The target for SrO (rock salt) is a minimum direct gap of 3.09 eV, within 0.01 eV. The setting to find is the pressure, and PBEsol calculations in Quantum ESPRESSO are used for it. Only a fixed set of settings can be run here: 0, 3, 6, 9 and 12 GPa.

The search begins at 0 GPa, with a result of 3.27 eV. Too high on the first run, at the edge of the range. Only one direction is left to search. With 6 GPa, the result is 3.18 eV. The last two runs, joined by a straight line, point to about 12.0 GPa. So the next run is at 12 GPa, the nearest setting available, and it gives 3.09 eV. That is within the tolerance, so the search stops here.